# Pressure and the volume per atom of SnSO4 (Pnma)

The task is to find the pressure at which SnSO4 (Pnma) has a volume per atom of 12.3 Å³, to within 0.1 Å³. Calculations with rVV10, run in the unnamed code, are used for this. The setting can take only the values 0, 3, 6 and 9 GPa, and each run uses one of these.

At 0 GPa, the starting point, the result is 13.8 Å³. So far the value is too high. It is known that pressure lowers the volume per atom. The search therefore moves to 6 GPa, with the result 12.4 Å³. This agrees with the target of 12.3 Å³ to within the tolerance, which ends the search after two runs.